Which of 11 crystals that contain silicon has an effective hole mass of 1.01 mₑ, within 0.06 mₑ? Calculations with PBEsol in VASP are run for one candidate at a time.

Earlier calculations give the band gap of each candidate. The values are listed below.

| candidate | structure | band gap (eV) |
|---|---|---|
| ZrHfTiSiO8 | Imm2 | 2.22 |
| MgSiN2 | I-42d | 3.36 |
| Zr3Si2O10 | C2/m | 2.69 |
| SiP2O7 | P6_3/m | 6.00 |
| AlAgSiTe2Se2 | C2 | 1.44 |
| LaY3Si6N8O6 | Cm | 2.77 |
| HfSi2GeO8 | P222_1 | 3.56 |
| Ti4Pt4Si3Ge | P-43m | 0.87 |
| HgSiH2O4 | Pmc2_1 | 0.82 |
| SiGe5Sn3C9 | P31m | 1.12 |
| Si7GeC8 | Cm | 2.04 |

In crystals that contain silicon, the effective hole mass has mostly increased with the band gap in earlier results. The search relies on this tendency when choosing candidates. The first candidate is AlAgSiTe2Se2. Its effective hole mass comes out as 0.27 mₑ. The value falls short of the target, so the search moves to a larger band gap. The next candidate, HfSi2GeO8, has 3.56 eV. It yields 1.98 mₑ. The last two results define a straight line that meets the target at a band gap near 2.36 eV. The candidate ZrHfTiSiO8, with 2.22 eV, comes closest. The calculation gives 1.78 mₑ. Too high a value calls for a smaller band gap. The candidate Si7GeC8, with 2.04 eV, is calculated next and gives 0.72 mₑ. The search ends without a match. The results so far and the rule that guided the search put the band gap of the wanted crystal between 2.04 eV and 2.22 eV. None of the untried candidates falls in that range. The closest result was that of Si7GeC8, at 0.72 mₑ.